### Finding the biaxial strain in the (001) plane at which Si2GeN4 (P2_1/m) reaches a given band gap

To find the biaxial strain in the (001) plane that gives Si2GeN4 (P2_1/m) a band gap of 4.07 eV within 0.02 eV, I ran vdW-DF calculations in SIESTA 5.4.2. The geometries come from a prior relaxation with LDA. The setup allows runs at -1, 0, +1 and +2 % and at no other settings.

At 0 %, the first run gives 4.01 eV. That is too low, and one run does not show which way to go, so the second run is at -1 %. It gives 4.11 eV. There is no setting that meets 4.07 eV within the tolerance. The results for the neighbouring settings -1 % and 0 % lie on either side of it, and neither is close enough. -1 % is the closer one, at 4.11 eV. Joining the two results with a straight line gives about -0.6 % for the target.